### Choosing a crystal with a set minimum direct gap from a group of crystals that contain silicon

The task was to find which of 15 crystals that contain silicon had a minimum direct gap of 5.842 eV, within 0.300 eV. The minimum direct gap was calculated with GLLB-SC in GPAW for one candidate at a time. Before these calculations, all structures had been relaxed with r2SCAN.

The known mean atomic mass of the candidates is listed in the next table.

| candidate | structure | mean atomic mass (u) |
|---|---|---|
| Si2PbN4 | P2_1/m | 46 |
| SiGeSn2Se4S4 | C2 | 65 |
| SiS2 | I-42d | 31 |
| Ti2SiSnO8 | Pmmm | 31 |
| Si2Sn | I-4m2 | 58 |
| MgSiN2 | Pna2_1 | 20 |
| SiGe3 | C2/m | 61 |
| SiSe2 | P6_222 | 62 |
| HfSiO4 | P-42_1m | 45 |
| HfTi2SiO8 | Pm | 36 |
| ZrTiSi2O8 | Immm | 27 |
| Si7Ge | I-42m | 34 |
| SiO2 | P6_222 | 20 |
| Si5GeN8 | I-4 | 23 |
| Si3Ge | Cmcm | 39 |

For crystals that contain silicon, earlier results had shown that a higher mean atomic mass mostly went with a smaller minimum direct gap. The next candidate was chosen with this in mind.

1. I started with MgSiN2, which gave 7.129 eV.
2. To bring the value down, a candidate with a higher mean atomic mass was needed. The choice was ZrTiSi2O8, at 27 u, and its result was 3.385 eV.
3. A straight line through the last two results put the target at a mean atomic mass of about 22 u. Of the remaining candidates, Si5GeN8 came closest, with 23 u, and it gave 5.992 eV.

The result was within the tolerance, so this crystal was the one looked for.